At which biaxial strain in the (0001) plane does the mean nearest-neighbour distance of YSc2N3 (P-3m1) reach 2.285 Å, within 0.002 Å? This was determined with MACE-MPA-0+D3(BJ) calculations in MACE. Only the settings -2.4, -1.6, -0.8 and 0 % were accessible in the calculations.

Starting at -1.6 %, the calculation yields 2.274 Å. The value obtained so far is too low. Since stretching a crystal usually moves its atoms apart, the next run uses -0.8 %, which gives 2.284 Å. With this value inside the tolerance, the search is complete.